Which pressure brings the lattice parameter a of C (diamond) to 3.532 Å, within 0.002 Å? Calculations with PBEsol, carried out in Quantum ESPRESSO, settle this. The settings open to calculation are 0, 4, 8, 12 and 16 GPa.

We begin at 0 GPa. The result is 3.554 Å. At this stage the value is too high. Because pressure usually shortens the lattice parameters, the search moves to 4 GPa. The result is 3.543 Å. The last two runs define a straight line. It meets the target at roughly 8.0 GPa, so the next run is at 8 GPa. The value is 3.533 Å. This value is close enough to the target of 3.532 Å. No further run is needed.